# Setting share of Sb replaced by As so that GaAlSb2 (Cm) has the wanted lattice parameter a

Search over share of Sb replaced by As for GaAlSb2 (Cm): the lattice parameter a should come to 14.277 Å within 0.060 Å. Calculations: PBE, VASP 6.6.1. Calculations can be done at 0, 25, 50, 75 and 100 % only.

The first run, at 0 %, gives 14.595 Å. The first run used a setting at one end of the available range, and its value came out too high. Only settings on one side remain, so the next run uses 50 %. It gives 13.991 Å. The last two points put the target near 26 % on a straight line. Run at 25 %, the nearest available, gives 14.308 Å. This meets the target within the tolerance, and no further runs are needed.